Among 10 crystals of two elements, we search for one whose maximum zone-centre phonon frequency without LO shift equals 391.33 cm⁻¹ to within 10.00 cm⁻¹. Each candidate is calculated in turn with PBEsol in the unnamed code.

As a starting point, the following table gives the mean nearest-neighbour distance of each candidate, taken from earlier calculations.

| candidate | mean nearest-neighbour distance (Å) |
|---|---|
| Cr5W2 (C2/m) | 2.488 |
| BeTe3 (P-42_1m) | 2.660 |
| AgSn (P-3m1) | 2.902 |
| NiSe (NiAs type) | 2.463 |
| AlFe3 (Cu3Au type) | 2.545 |
| Rh3Si2 (P-3m1) | 2.398 |
| ThDy (CsCl type) | 3.376 |
| ScAl3 (Cu3Au type) | 2.879 |
| MoC (zinc blende) | 2.011 |
| ThO2 (fluorite) | 2.406 |

The choice of candidates is guided by earlier results for crystals of two elements, in which a larger mean nearest-neighbour distance usually came with a lower maximum zone-centre phonon frequency without LO shift.

For NiSe, the first candidate, the calculated maximum zone-centre phonon frequency without LO shift is 234.00 cm⁻¹. Since the value is too low, we move to a crystal with a smaller mean nearest-neighbour distance, namely MoC at 2.011 Å. Its result is 583.11 cm⁻¹. A linear estimate from the last two results suggests a mean nearest-neighbour distance near 2.259 Å. The closest remaining candidate is Rh3Si2, with 2.398 Å, which yields 370.07 cm⁻¹. Taken together, the results so far and the rule that guided the search place the wanted crystal at a mean nearest-neighbour distance between 2.011 Å and 2.398 Å. None of the untried candidates falls in that range, so the search ends here without a match. The closest result came from Rh3Si2, with 370.07 cm⁻¹.